# Selecting from films that contain selenium by electron affinity

Calculations with r2SCAN in VASP 6.6.1 are used to find which of 13 films that contain selenium has an electron affinity of 3.374 eV. Candidates are taken one by one, and a deviation of up to 0.030 eV is accepted.

Earlier calculations give the band gap for each candidate, as listed below.

| candidate | crystal structure | film | band gap (eV) |
|---|---|---|---|
| SnPb2Te2Se(11-20) | P-3m1 | 4.4 Å | 1.3 |
| GeSnTeSe(11-20) | R3m | 4.2 Å | 1.1 |
| Pb4TeSeS2(100) | C2/m | 14.1 Å | 1.4 |
| GeSn4Te4Se(11-20) | R3m | 8.7 Å | 0.8 |
| NiTeSe(11-20) | P3m1 | 3.7 Å | 0.2 |
| Sn2TeSe(11-20) | R-3m | 4.3 Å | 1.2 |
| MgZn3CdSe5(100) | Imm2 | 6.1 Å | 2.1 |
| Cd2SeS(11-20) | P3m1 | 6.3 Å | 2.3 |
| Pb6Te5Se(10-10) | P-3m1 | 7.8 Å | 0.8 |
| Cu2SiSeS2(010) | Imm2 | 11.0 Å | 0.6 |
| Zn5SeS4(100) | Imm2 | 7.7 Å | 2.9 |
| ZnCdSeS(11-20) | R3m | 4.0 Å | 2.7 |
| BiAsSe(110) | Pnma | 5.2 Å | 1.2 |

Previous results for films that contain selenium suggest a link: a larger band gap mostly comes with a smaller electron affinity. The choice of candidates follows this.

The first candidate is Pb4TeSeS2(100). Its electron affinity comes out as 4.087 eV. Too high. The search moves to a larger band gap and takes Zn5SeS4(100) (2.9 eV). Its result is 3.356 eV. That settles it: this is the crystal that was looked for.